The biaxial strain in the (010) plane at which the mean nearest-neighbour distance of Nb7MoN8 (Pmm2) reaches 2.206 Å within 0.001 Å is sought. It is determined by MACE-MPA-0 calculations with MACE 0.3.16. Only 0, +0.8, +1.6 and +2.4 % are supported as settings for new runs.

The first run, at 0 %, gives 2.198 Å. It is known that stretching a crystal usually moves its atoms apart. With the current value too low, +1.6 % was therefore chosen next, and 2.206 Å was obtained. This is within the tolerance, and the search ends.